**Finding the strain along [110] under uniaxial stress at which NbP (I4_1md) reaches a given density**

We wish to determine the strain along [110] under uniaxial stress for which NbP (I4_1md) has a density of 6.54 g/cm³, allowing a tolerance of 0.01 g/cm³. Each trial is a calculation with PET-OMAD-S, carried out in UPET 0.3.1. The admissible settings for a run are -1.6, -0.8, 0, +0.8 and +1.6 %. No other values can be treated.

We begin at -0.8 %, which yields 6.63 g/cm³. We know from physics that stretching a crystal usually lowers its density. With the present value too high, the appropriate next setting is 0 %, and the calculation there gives 6.60 g/cm³. Drawing a straight line through the two most recent points, we expect the target at roughly +1.60 %. The closest setting we can use is +1.6 %. It gives 6.55 g/cm³. The result is within the tolerance, so the target of 6.54 g/cm³ is met and no further runs are needed.

We now collect the runs described above in a single table, keeping the order in which they were made.

\begin{tabular}{lr}
\hline
strain (\%) & density (g/cm³) \\
\hline
-0.8 & 6.63 \\
0 & 6.60 \\
1.6 & 6.55 \\
\hline
\end{tabular}